## Setting the surface energy of InAs (zinc blende) by thickness of a film with (110) faces

At which thickness of a film with (110) faces does the surface energy of InAs (zinc blende) reach 0.776 J/m², within 0.001 J/m²? Calculations with PET-OMAD-S+D3(BJ) in UPET answer this question. Runs are restricted to 4.3, 8.6, 12.9 and 17.2 Å, and no intermediate settings can be computed.

A first run at 4.3 Å results in 0.689 J/m². Because the opening run already used the outermost setting and came out too low, the search could move in one direction only. The next run used 12.9 Å, with the result 0.775 J/m². This lies within the tolerance, and the search ends here.